Matching a wanted minimum direct gap within crystals with the cubic perovskite structure

The minimum direct gap of 8 crystals with the cubic perovskite structure is to be calculated with PBE0@PBE in GPAW, one candidate at a time, until one meets 6.4 eV within 0.1 eV. Before these calculations, the structures had been relaxed with r2SCAN.

The table below gives the known mean atomic mass of each candidate.

```
candidate  mean atomic mass (u)
LaLuO3                       72
HfSnO3                       69
SrHfO3                       63
LaAlO3                       43
HfGeO3                       60
SnPbO3                       75
RbCaF3                       37
HfPbO3                       87
```

Earlier results for crystals with the cubic perovskite structure show that those with a higher mean atomic mass mostly have a smaller minimum direct gap, and this guided the choice of candidates.

The first candidate is RbCaF3, whose minimum direct gap comes out as 9.6 eV.

To bring the result down, we choose a crystal with a higher mean atomic mass, HfSnO3 at 69 u, which gives 3.4 eV.

Following a linear estimate of about 54 u for the mean atomic mass, we choose HfGeO3, the closest remaining candidate at 60 u, and obtain 3.7 eV.

The value falls short of the target, so the next candidate has a lower mean atomic mass. This is LaAlO3, with 43 u, and it gives 6.0 eV.

After four runs, no untried candidate remains with a mean atomic mass between 37 u and 43 u, which is the interval where the results and the guiding rule place the wanted crystal. Of the crystals computed, LaAlO3 came closest, with 6.0 eV.